Which of 15 crystals of two elements has a volume per atom of 33.5 Å³, to within 0.7 Å³? We calculate the volume per atom one candidate at a time with PBE in VASP.

The mean atomic mass is already known for every candidate and is listed below.

| candidate | structure | mean atomic mass (u) |
|---|---|---|
| LaC | WC type | 75 |
| Sn2Sb | P6/mmm | 120 |
| Si7B | P4 | 26 |
| BiTe3 | R-3m | 148 |
| SiAs3 | Fm-3m | 63 |
| SiC | Pnma | 20 |
| HfSi3 | I4/mmm | 66 |
| AlNi | P6/mmm | 43 |
| Sn2As3 | P6/mmm | 92 |
| Ga2O | antifluorite | 52 |
| Ga2Ge | cubic Laves | 71 |
| TiAl6 | P6/mmm | 30 |
| Cd2Te3 | Pm-3m | 122 |
| GaGe2 | P4_2/nmc | 72 |
| Ta5Si | F-43m | 155 |

Earlier work on crystals of two elements shows that their volumes per atom mostly grow with their mean atomic masses, so the mean atomic mass of a candidate is a fair guide to its volume per atom. The first candidate is SiAs3, and its volume per atom comes out as 18.1 Å³. This is too low, so we go to a crystal with a higher mean atomic mass: BiTe3, whose mean atomic mass is 148 u. It gives 33.6 Å³. The search ends here, since this crystal is the one sought.